# Screening of crystals of three elements by Debye temperature

Among 11 crystals of three elements, a crystal with a Debye temperature within 9 K of 549 K is sought. Each candidate is calculated in turn with LDA, using Quantum ESPRESSO.

The following table gives each candidate with its mean nearest-neighbour distance, taken from earlier calculations.

```
candidate                  mean nearest-neighbour distance (Å)
Hf2TaC3 (P-3m1)                                          2.247
Sc3PbS4 (Pm-3m)                                          2.657
NbRuSi (half-Heusler)                                    2.520
Ba3MgO4 (Pm-3m)                                          2.643
YGaN2 (P3m1)                                             2.000
BaZrO3 (cubic perovskite)                                2.249
GaInO3 (R3c)                                             1.961
PtRhSi (half-Heusler)                                    2.409
Li4HI3 (Pm-3m)                                           2.806
Ti3CdC (Pm-3m)                                           2.246
TiPdGe (half-Heusler)                                    2.526
```

The choice is guided by earlier results for crystals of three elements, in which a larger mean nearest-neighbour distance mostly coincides with a lower Debye temperature.

A first calculation for Ti3CdC gives 579 K. Being above the target, this calls for a larger mean nearest-neighbour distance. BaZrO3, at 2.249 Å, gives 548 K. This crystal meets the target of 549 K within the tolerance, and the search stops.